Among 13 crystals that contain silver, I looked for a shear modulus of 44.7 GPa to within 1.0 GPa, calculating one candidate at a time with MACE-MPA-0 in MACE.

Before choosing, it helps to look at the volume per atom of the candidates, which earlier calculations have already supplied. The table below gathers them.

```
candidate,structure,volume per atom (Å³)
Nb2Co3Ag,R-3m,14.06
Sc2CuAgO4,P-6m2,13.70
Ba2NaCu2AgO4,P-1,19.00
ZnAg2O2,P2_1/c,15.05
Ni4CuAgTe8,F-43m,23.73
Li3Ag3AsP,P3m1,17.21
AgW2,Fmmm,16.43
Ti6AgIr,Pm-3,16.01
NiCu4Ag,Cm,12.84
ScGaAg2S4,I-42m,23.38
Al8NiAgIr2,C222,15.74
AgSnBO4,I-4,13.91
AlNiCu2Ag,Pm,13.66
```

Among crystals that contain silver, earlier results suggest that a larger volume per atom mostly goes with a lower shear modulus. That gave me a way to choose.

I started with AlNiCu2Ag, which gives 41.5 GPa.

Falling short of the target, I turned to a crystal with a smaller volume per atom, NiCu4Ag at 12.84 Å³. It gives 45.0 GPa.

With this, the search is over: this crystal is the one I was after.